### Tuning the mean nearest-neighbour distance of SiGe (zinc blende) by biaxial strain in the (001) plane

This section determines, by PBE calculations in CP2K 2026.2, the biaxial strain in the (001) plane for which the mean nearest-neighbour distance of SiGe (zinc blende) is 2.4275 Å, within 0.0020 Å. Runs are restricted to the settings -2.25, -1.5, -0.75 and 0 %.

At 0 %, the first run yields 2.4305 Å.

At this stage the result was too high. It is known that stretching a crystal usually moves its atoms apart. Accordingly, the search moved to -0.75 %, where the calculated value was 2.4225 Å.

The search ended without a matching setting. The results for -0.75 % and 0 %, adjacent among the available settings, bracket the target of 2.4275 Å, yet both lie outside the tolerance. The nearest result, 2.4305 Å, belongs to 0 %, and a straight line between the two results reaches the target at approximately -0.28 %.